For Al2GaInO6 (R3), the strain along [0001] under uniaxial stress was sought at which the density equals 5.424 g/cm³, within 0.007 g/cm³. The answer was obtained from RPBE calculations in the unnamed plane-wave code. The answer has to be looked for among -2, -1, 0, +1 and +2 %, since runs are possible at these settings only.

First, a run at 0 % was made, giving 5.363 g/cm³.

Because the result so far was too low and stretching a crystal usually lowers its density, -1 % was chosen next. It gave 5.396 g/cm³.

By a linear estimate through the last two runs, about -1.8 % would be needed. At -2 %, the nearest setting available, 5.429 g/cm³ was obtained.

This lies within the tolerance, and the search was stopped after three runs.